### Target formation energy: a search through crystals of space group P2/c that contain oxygen

The question was which of 14 crystals of space group P2/c that contain oxygen came to a formation energy of −1.09 eV/atom, within 0.10 eV/atom. Candidates were calculated one after the other with MACE-MPA-0+D3(BJ) in MACE. Values of volume per atom from earlier calculations, one per candidate:

```
candidate	volume per atom (Å³)
Zn2SO4	14.37
YTaO4	12.44
TaInO4	12.33
YNbO4	12.47
TaAlO4	10.16
Cu2SO4	13.25
Hg2TeO4	19.91
LaTaO4	13.80
YSbO4	12.83
ScTaO4	11.76
Mg2SO4	14.62
ZnSnO3	11.37
HfTiO4	12.79
Hg2SO4	17.35
```

The next candidate was chosen using earlier results for crystals of space group P2/c that contain oxygen, in which a larger volume per atom mostly came with a higher formation energy. First candidate: TaInO4. Its formation energy came out as −2.57 eV/atom. Since the value was too low, the next candidate needed a larger volume per atom. Mg2SO4, at 14.62 Å³, was run and gave −1.77 eV/atom. The last two results, joined by a straight line, placed the target near a volume per atom of 16.57 Å³. The nearest candidate left, Hg2SO4 at 17.35 Å³, was run next and gave −1.15 eV/atom. The value fell within the tolerance, so the search ended with this crystal.